## Search among crystals that contain molybdenum for a given volume per atom

Among 8 crystals that contain molybdenum, a crystal with a volume per atom of 16.58 Å³ ± 0.20 Å³ is sought. Candidates are calculated one by one with BLYP in Quantum ESPRESSO 7.5.

Candidates and their known mean atomic mass:

```
candidate	mean atomic mass (u)
AlRu2Mo (Heusler)	81.27
TiMoN2 (P6_3/mmc)	42.96
TaMoN2 (P6_3/mmc)	76.23
WMoN2 (P-6m2)	76.95
W4Mo (C2/m)	166.26
TiMoN2 (Pmm2)	42.96
NbMoN2 (P6_3/mmc)	54.22
MoB2 (P6/mmm)	39.19
```

The selection uses a trend seen in earlier results for crystals that contain molybdenum: a higher mean atomic mass mostly comes with a larger volume per atom. NbMoN2 is taken first. Result: 10.96 Å³. The value is below the target. The next candidate, W4Mo, has a higher mean atomic mass (166.26 u) and gives 16.64 Å³. This is within the tolerance of the target, so this crystal is the one sought.